The question here is at which biaxial strain in the (0001) plane the density of GaInGe2Te5 (P3m1) reaches 6.23 g/cm³, within 0.01 g/cm³. Calculations with rev-vdW-DF2 in VASP 6.6.1 are used to answer it. Only the settings -2, -1, 0, +1 and +2 % can be used for the calculations.

Starting at 0 %, the calculation gives 6.32 g/cm³. With the result too high, the choice of the next setting follows from the fact that stretching a crystal usually lowers its density. Running +2 % gives 6.23 g/cm³. That result is close enough to 6.23 g/cm³, and the search stops.